Biaxial strain in the (001) plane required for a target strain normal to the plane in ScRu (CsCl type)

The aim is the biaxial strain in the (001) plane at which ScRu (CsCl type) has a strain normal to the plane of -0.786 %, within 0.080 %. Runs with PBEsol in the unnamed code are used to find it. The available settings are limited to -1, -0.5, +0.5 and +1 %.

At -0.5 %, the first result is 0.423 %. It is known that a crystal that is stretched in a plane usually gets thinner across it. The value so far being too high, +1 % was chosen next and gave -0.799 %. This lies within the tolerance of the target, so the search ends. Interpolating between the runs places exactly -0.786 % at about +0.984 %.